The goal is a lattice parameter b of 5.616 Å for Zn2GeSnN4 (Pc), within 0.004 Å. We vary the pressure and calculate each setting with PET-OMat-S+D3(BJ) in UPET. Only 0, 2.5, 5 and 7.5 GPa are available as settings for the runs.

Starting at 0 GPa, we obtain 5.672 Å.
The current value is too high. Physics tells us that pressure usually shortens the lattice parameters. On that basis we pick 2.5 GPa next and get 5.644 Å.
A straight line through the last two points meets the target at roughly 5.0 GPa. At 5 GPa, the nearest setting, we get 5.617 Å.
That is close enough to the target of 5.616 Å, and the search ends.